Matching a wanted Fermi velocity within crystals of space group P-6m2

Target: a Fermi velocity of 2.6 ×10⁵ m/s, with a tolerance of 0.3 ×10⁵ m/s, from a pool of 8 crystals of space group P-6m2. We calculate candidates one by one with PBEsol in Elk 10.4.9. The atoms sit where a prior r2SCAN relaxation put them. Here is the mean atomic mass of every candidate, which we know beforehand.

```
candidate  mean atomic mass (u)
BaAlSi                    64.13
Cu2AgSn                   88.42
TiMoN2                    42.96
AgAu2Sn                  155.13
HfMoN2                    75.61
TiTaSi2                   71.25
Au2PdSn                  154.77
Cu2AuSn                  110.69
```

We can use what is known for crystals of space group P-6m2. In earlier results, those with a higher mean atomic mass mostly had a higher Fermi velocity, so that is how we pick. For BaAlSi, the first candidate, the Fermi velocity is 4.4 ×10⁵ m/s. Above the target, so a lower mean atomic mass is next: TiMoN2 with 42.96 u. Result: 2.5 ×10⁵ m/s. TiMoN2 meets the target with 2.5 ×10⁵ m/s, after two runs.